Which of 14 crystals that contain titanium has a maximum lasting d-shell moment of 0.72 μB, within 0.04 μB? The maximum lasting d-shell moment is calculated with PBEsol+DMFT in w2dynamics, one candidate at a time. The crystal structures had been relaxed beforehand with r2SCAN. The calculations assume a paramagnet at 600 K. For reference, the maximum instantaneous d-shell moment of each candidate, known from previous calculations, is tabulated here.

```
candidate          max. instantaneous moment of a d shell (μB)
TiV3Co8 (P-4m2)                                           2.08
TiMnInPt (F-43m)                                          3.47
TiV3Mo8 (P-4m2)                                           2.15
ZrTiSi (P-62m)                                            1.63
TiSi2C3 (P3m1)                                            1.46
Ti6NO2 (P-31m)                                            1.58
Ti2CN (Pnnm)                                              1.49
TiS (NiAs type)                                           1.62
TiNbAl4 (Amm2)                                            1.72
HfTiWSi6 (P2)                                             1.63
TiAlAg2 (P4/mmm)                                          1.77
TiCoGe (P-62m)                                            1.61
CdTiO3 (R3c)                                              1.18
TiPtSiGe (Pmn2_1)                                         1.63
```

Previous results show that, for crystals that contain titanium, the maximum instantaneous d-shell moments and maximum lasting d-shell moments mostly rise together: a larger maximum instantaneous d-shell moment goes with a larger maximum lasting d-shell moment. The choice was made accordingly.

First run, TiV3Mo8: maximum lasting d-shell moment 0.91 μB. Too high. Next is TiV3Co8, whose maximum instantaneous d-shell moment is smaller (2.08 μB). Result: 0.73 μB. The crystal sought is therefore this one. No further candidates were examined.